In this example, runs with PBE+D3(BJ) in GPAW are made at different settings of biaxial strain in the (100) plane until the mean nearest-neighbour distance of VInN2Cl2 (Cm) lies within 0.001 Å of 2.061 Å. The setting can take only the values -3, -2, -1 and 0 %, and each run uses one of these.

Starting at 0 %, the calculation gives 2.066 Å.

Result so far: too high. Physical basis for the next step: stretching a crystal usually moves its atoms apart. Next setting: -1 %, giving 2.061 Å. This meets the target of 2.061 Å within the tolerance. The search is complete.